Which of 12 crystals of space group I-4m2 has an elastic constant C13 of 60.08 GPa, within 1.00 GPa? We calculate the elastic constant C13 for one candidate at a time, with PET-MAD-S 1.6+D3(BJ) in UPET 0.3.1. For each candidate, earlier calculations provide the mean nearest-neighbour distance. We list these values below.

```
candidate	mean nearest-neighbour distance (Å)
LuYV2O8	1.7974
Al2InSb3	2.6893
Hg7Se2S5	2.5757
Zn7Se2S5	2.3444
Ga3In2Sb5	2.6882
Al2InP3	2.3959
Al2InAs3	2.4814
Al2InBi3	2.7743
In5SbAs4	2.6521
Mg3Te2S	2.6276
Mg3Te2Se	2.6835
AlGa2Sb3	2.6484
```

For crystals of space group I-4m2, earlier results link the two properties: when the mean nearest-neighbour distance is larger, the elastic constant C13 is mostly lower. We choose candidates with this in mind.

Hg7Se2S5 goes first. It gives 50.69 GPa.

Below the target. Next comes Al2InP3, with a smaller mean nearest-neighbour distance of 2.3959 Å. It gives 59.04 GPa.

The linear estimate gives a mean nearest-neighbour distance of about 2.3735 Å. Of the crystals left, Zn7Se2S5 lies nearest, at 2.3444 Å. We get 60.18 GPa.

This crystal meets the target. No further calculation is needed.